# Which uniaxial strain along z brings Au (fcc) to the set pressure

The question is at which uniaxial strain along z the pressure of Au (fcc) comes to 2.9 GPa, within 0.3 GPa. It is settled by PBE calculations run in the unnamed plane-wave code. We can run at -3, -2.5, -2, -1.5, -1, -0.5, +0.5, +1, +1.5, +2, +2.5 and +3 %, nothing in between.

At +2.5 % the result is -3.2 GPa. Current result too low, and stretching a crystal lowers the pressure in it, so the search moves to +1 %. Result: -1.3 GPa.

By a straight line through the last two points, the target lies at about -2.32 %. The run at -2.5 %, the closest setting available, gives 3.8 GPa. A linear estimate from the last two runs points to about -1.88 %. The closest available setting, -2 %, gives 3.0 GPa. The search ends with this run, as the result lies within the tolerance.